# A target density among crystals of space group Im-3m that contain ruthenium

We want to find, among 9 crystals of space group Im-3m that contain ruthenium, a crystal whose density is 6.6 g/cm³, allowing 0.1 g/cm³. The density is calculated for one candidate after another with PBEsol in the unnamed code.

For every candidate we already have the mean atomic mass, and the table gives it.

\begin{tabular}{lr}
\hline
candidate & mean atomic mass (u) \\
\hline
Al4Ni3Ru & 48 \\
Al4NiRu3 & 59 \\
V7Ru & 57 \\
Al4Rh3Ru & 65 \\
Ta4Al3Ru & 113 \\
Sc4AlRu3 & 64 \\
Sc4Al3Ru & 45 \\
Ti4Al3Ru & 47 \\
Al4RhRu3 & 64 \\
\hline
\end{tabular}

In earlier results for crystals of space group Im-3m that contain ruthenium, the mean atomic mass and the density mostly rise together: a higher mean atomic mass tends to come with a higher density. This informs which candidate we take. For Sc4Al3Ru, the first candidate, the density is 4.2 g/cm³. Since the value is too low, we pick a candidate with a higher mean atomic mass. That is Al4Rh3Ru, at 65 u, which yields 8.2 g/cm³. Treating the last two results as lying on a straight line, we expect the target near a mean atomic mass of 57 u. We take V7Ru, whose mean atomic mass of 57 u is closest, and get 7.4 g/cm³. The straight line through the two most recent results meets the target at a mean atomic mass near 49 u. So Al4Ni3Ru is next, at 48 u, and it gives 6.6 g/cm³. This is the crystal we were looking for, and the search ends here.